To find a crystal with a mean nearest-neighbour distance of 2.4416 Å (tolerance 0.0200 Å) among 11 crystals of space group P4/mmm, we calculated candidates individually with r2SCAN in VASP. Already known for all candidates, the mean atomic mass is shown below.

| candidate | mean atomic mass (u) |
|---|---|
| BaHfTi2O6 | 51 |
| RbMg4As2P | 45 |
| ZrAlC2 | 36 |
| In2Rh | 111 |
| Ga2SbP | 73 |
| ZrTiCN | 41 |
| Ce3HfO8 | 61 |
| Sr3HfSn2O9 | 55 |
| TiTaNbAl5 | 57 |
| CdCo2Si | 65 |
| Pb2TeS | 144 |

In earlier results for crystals of space group P4/mmm, those with a higher mean atomic mass were mostly found to have a larger mean nearest-neighbour distance, and the candidates were selected accordingly.

Starting with ZrTiCN, we obtain a mean nearest-neighbour distance of 2.2175 Å.

Being too low, the value calls for a higher mean atomic mass. For Ce3HfO8, with 61 u, the result is 2.2947 Å.

From the last two results, a straight line meets the target at a mean atomic mass of roughly 99 u. Among those left, In2Rh is nearest with 111 u, and its result is 2.7475 Å.

Assuming a linear relation between the last two points, the target corresponds to a mean atomic mass of roughly 77 u. Among the candidates left, Ga2SbP is closest at 73 u, and it yields 2.7221 Å.

With the value above the target, we turned to CdCo2Si, whose mean atomic mass is lower at 65 u, giving 2.4343 Å.

This crystal is therefore the one sought, and the search ended after five runs.